Which of 10 crystals of space group R-3m that contain yttrium has a net spin moment per atom of 1.92 μB within 0.06 μB? The net spin moment per atom is calculated with PBE in VASP 6.6.1, one candidate at a time.

From earlier calculations, the candidates have the following mean nearest-neighbour distances.

```json
[
  {"candidate": "GdYAs2", "mean nearest-neighbour distance (Å)": 2.9258},
  {"candidate": "GdYBi2", "mean nearest-neighbour distance (Å)": 3.1782},
  {"candidate": "GdYSb2", "mean nearest-neighbour distance (Å)": 3.1145},
  {"candidate": "Y2Al3Fe", "mean nearest-neighbour distance (Å)": 2.8515},
  {"candidate": "NdY", "mean nearest-neighbour distance (Å)": 3.6139},
  {"candidate": "PrY", "mean nearest-neighbour distance (Å)": 3.5788},
  {"candidate": "YMn2O4", "mean nearest-neighbour distance (Å)": 2.0761},
  {"candidate": "GdY", "mean nearest-neighbour distance (Å)": 3.5793},
  {"candidate": "Y4MgScFe2", "mean nearest-neighbour distance (Å)": 3.0682},
  {"candidate": "GdYP2", "mean nearest-neighbour distance (Å)": 2.8464}
]
```

Since earlier results for crystals of space group R-3m that contain yttrium show that a larger mean nearest-neighbour distance mostly goes with a larger net spin moment per atom, the choice follows this trend. The search begins with GdYP2, with a net spin moment per atom of 1.74 μB. The value falls short of the target, so Y2Al3Fe, with a larger mean nearest-neighbour distance of 2.8515 Å, comes next and gives 0.34 μB. Contrary to the rule of thumb, the result moved away from the target with Y2Al3Fe. Factors other than the mean nearest-neighbour distance play a role, and we go on. Being too low, the result calls for a larger mean nearest-neighbour distance. NdY, with 3.6139 Å, gives 1.96 μB. This is the crystal sought, and the search ends.